We searched for the biaxial strain in the (001) plane that brought the in-plane stress of Si4Sn (I-4m2) to -2.64 GPa, within 0.20 GPa, using PET-MAD-S 1.6 calculations in UPET 0.3.1. Calculations were possible only at -2, -1, +1 and +2 %, so the search was restricted to these settings.

A first run was made at +1 %. It gave 1.20 GPa.
The next setting followed from physics: more stretching needs more tensile stress. As the value was too high, we ran -1 %, which gave -1.28 GPa.
From the last two runs, a linear estimate placed the target near -2.1 %. We used the closest available setting, -2 %, and obtained -2.62 GPa.
This was within the tolerance, and the search ended there.